We want to find the biaxial strain in the (001) plane at which SrTiO3 (cubic perovskite) has a mean nearest-neighbour distance of 2.125 Å, give or take 0.002 Å. To do so, we run calculations with r2SCAN in VASP 6.6.1. The calculations can only be carried out at a fixed set of settings, namely -2, -1, 0, +1 and +2 %.

We begin at 0 %, which gives 2.119 Å. It is known that stretching a crystal usually moves its atoms apart. Because the result obtained so far is too low, the next run uses +2 %, and it yields 2.129 Å. A straight line through the last two runs reaches the target at about +1.2 %. The nearest available setting is +1 %, which gives 2.124 Å. The value now falls within the accepted range around the target, so the search is complete after three runs.